Among 13 crystals of space group Cmcm, we look for a band gap of 1.4 eV, within 0.1 eV. One candidate at a time, SCAN calculations in VASP give the band gap. A relaxation with r2SCAN provides the crystal structures for these calculations.

For each candidate we already know the mean atomic mass, as listed below.

```
candidate  mean atomic mass (u)
Ca2AuN                    72.78
CrAsO4                    31.82
LaAu                     167.94
Ca4BiAsO                  65.74
VSe                       64.96
AlRe3                    146.40
BiSbSe4                  107.77
CrSbO4                    39.63
Li2Ga                     27.87
VFeO4                     28.46
K2WOF4                    44.25
K2TeOF4                   37.22
CrPO4                     24.49
```

Among crystals of space group Cmcm, a higher mean atomic mass mostly goes with a smaller band gap, according to earlier results. This guides which candidate we try.

The first candidate is AlRe3, and its band gap comes out as 0.0 eV. The value falls short, and BiSbSe4 (mean atomic mass 107.77 u, which is lower) comes next, giving 0.5 eV. From the last two points, a straight line gave about 38.24 u for the mean atomic mass at the target. K2TeOF4, with 37.22 u, was nearest among those left and gave 5.3 eV. Too high, so we pick Ca2AuN, with a higher mean atomic mass of 72.78 u, and get 0.0 eV. Fitting a straight line to the last two results gives about 63.39 u for the mean atomic mass. The closest candidate left is VSe (64.96 u), which yields 1.4 eV. So this crystal is the one we look for, found after five runs.